**Search for the biaxial strain in the (0001) plane that gives TaNbC2 (R-3m) a target volume per atom**

The question is at which biaxial strain in the (0001) plane the volume per atom of TaNbC2 (R-3m) reaches 11.115 Å³, within 0.020 Å³. Calculations with PET-OMAD-S in UPET answer it. Only the settings 0, +1.2, +2.4 and +3.6 % are available for runs.

The first run is made at +2.4 %. It gives 11.242 Å³. The last result was too high. It follows from physics that stretching a crystal usually gives it more volume. The search accordingly proceeds to +1.2 %. The run gives 11.114 Å³. The target of 11.115 Å³ is met within the tolerance. The search stops here. An exact 11.115 Å³ would follow at roughly +1.21 %, by interpolation between runs.